Setting the biaxial strain in the (0001) plane for a target minimum direct gap in ZnSnO3 (R-3)

Calculations with PBEsol in GPAW 26.7.0 are used to find the biaxial strain in the (0001) plane at which the minimum direct gap of ZnSnO3 (R-3) comes to 1.278 eV, within 0.010 eV. The available runs cover 0, +1, +2 and +3 % and nothing in between.

At 0 %, the first calculation yields 1.551 eV. The search began at one boundary of the settings, where the value proved too high. Moving to the only side left, it tries +1 % and finds 1.476 eV. Treating the change between the last two runs as linear, we expect the target near +3.6 %. The run at +3 %, the nearest available, gives 1.282 eV. With the target reached within the tolerance, no further runs are needed. In total the search took three runs.